We want the minimum direct gap of SiGeO4 (Cmmm) to come to 5.36 eV, within 0.02 eV, and ask which biaxial strain in the (001) plane achieves this. The answer comes from G0W0@LDA calculations in ABINIT 10.8.3. We did not relax the structures with the same method: that step had already been done with PBEsol. Only the settings 0, +0.8, +1.6 and +2.4 % are open to calculation, and no values in between can be tried.

The search opens with a run at 0 %, which gives 5.48 eV. Starting at an end of the range gave a value that was too high. That leaves a single direction to search in, and the next choice is +1.6 %. It yields 5.23 eV. The last two points, joined by a straight line, reach the target at about +0.77 %. At +0.8 %, the nearest setting, the result is 5.35 eV. The search is finished, since this value is close enough to 5.36 eV. It took three runs.